## Adjusting the share of N replaced by C to set the lattice parameter a of TiWN2 (P-6m2)

Using PET-OMAD-S in UPET, we look for the share of N replaced by C that gives TiWN2 (P-6m2) a lattice parameter a of 2.840 Å, within 0.001 Å. Only a discrete set of settings can be examined here, namely 0, 5.56, 12.5 and 25 %.

At 12.5 %, the starting point, the result is 2.852 Å. That lies above the target, but from one point we cannot yet tell the direction. A second run at 25 % gives 2.862 Å. The result moved away from the target, so the next run lies on the opposite side, at 5.56 %. It gives 2.845 Å. We moved the right way, though not far enough, and so continue to 0 %, which yields 2.840 Å. The result meets the target of 2.840 Å within the tolerance, which ends the search after four runs.